## Matching a target transverse speed of sound within a set of crystals of space group I-4m2

Target: a transverse speed of sound of 4.48 km/s, within 0.09 km/s, among 10 crystals of space group I-4m2. Each candidate is calculated in turn with PBEsol in the unnamed code. Earlier calculations give the following values of mean nearest-neighbour distance for the candidates.

```
candidate  mean nearest-neighbour distance (Å)
TiGa2Ag                                  2.720
Hf2NbAlN4                                2.104
PdSiGe                                   2.596
SrZnCuGe2                                2.654
ZrHf2TiN4                                2.213
Li2ScInO4                                2.123
ZrPtRuSi2                                2.471
Cd5Se2S3                                 2.558
Ti2SiGeO8                                1.733
HfPtRuSi2                                2.456
```

Earlier results for crystals of space group I-4m2 show that those with a larger mean nearest-neighbour distance mostly have a lower transverse speed of sound. This was used to guide the choice. For HfPtRuSi2, taken first, the transverse speed of sound is 2.87 km/s. The result is too low, so a crystal with a smaller mean nearest-neighbour distance is taken next: Hf2NbAlN4, with 2.104 Å. It gives 4.05 km/s. Since the last value falls short of the target, a candidate with a smaller mean nearest-neighbour distance is chosen. Ti2SiGeO8 (1.733 Å) gives 4.50 km/s. With this, a crystal matching the target of 4.48 km/s is identified. The search ends here.